# Screening crystals of space group P-6m2 for a required mean nearest-neighbour distance

Target: a mean nearest-neighbour distance of 2.465 Å, within 0.020 Å. Candidates: 11 crystals of space group P-6m2. Method: PET-OMat-S in UPET 0.3.1, one crystal per run.

Each candidate's mean atomic mass is known beforehand and appears in the table below.

\begin{tabular}{lr}
\hline
candidate & mean atomic mass (u) \\
\hline
Ca3Se2S & 51.7 \\
CoRu3 & 90.5 \\
Mn3Pt2Re3 & 139.2 \\
Ti2AlAs3 & 57.9 \\
LaAlNi4 & 66.8 \\
Y5GaN6 & 49.9 \\
MgSc2C2 & 27.6 \\
Ni2CuPt & 94.0 \\
La2CdP2Te & 96.6 \\
CoCu6Pt & 79.4 \\
NaYNi4Si2 & 50.4 \\
\hline
\end{tabular}

For crystals of space group P-6m2, previous results indicate that the mean nearest-neighbour distance mostly rises with the mean atomic mass: a higher mean atomic mass tends to mean a larger mean nearest-neighbour distance. The choice of candidate follows this trend. Run 1: Y5GaN6, giving 2.278 Å. Too low. We move to a crystal with a higher mean atomic mass, namely CoCu6Pt (79.4 u), which gives 2.560 Å. The last two results, joined by a straight line, indicate a mean atomic mass of about 69.5 u. The next candidate is therefore LaAlNi4, whose mean atomic mass of 66.8 u is closest, and the calculation gives 2.528 Å. A straight line through the last two results suggests a mean atomic mass near 42.0 u. NaYNi4Si2, at 50.4 u, is the nearest remaining candidate and yields 2.457 Å. This is close enough to the target, and the search among the candidates ends here after four runs.